Finding the pressure that gives Mg2Si (antifluorite) the wanted Debye temperature

The task was to determine the pressure that brings the Debye temperature of Mg2Si (antifluorite) to 556.1 K within 2.0 K. I used PET-OMAD-S in UPET for this. As it stands, we can compute results at 0, 2, 4 and 6 GPa and at no other settings.

I began at 0 GPa, which gave 535.7 K.

2 GPa was tried next, because the first run, made at the end of the range of settings, gave a value that was too low and left candidates on one side only. It gave 557.3 K.

As this is within the tolerance, no further runs were needed. The search took two runs in total.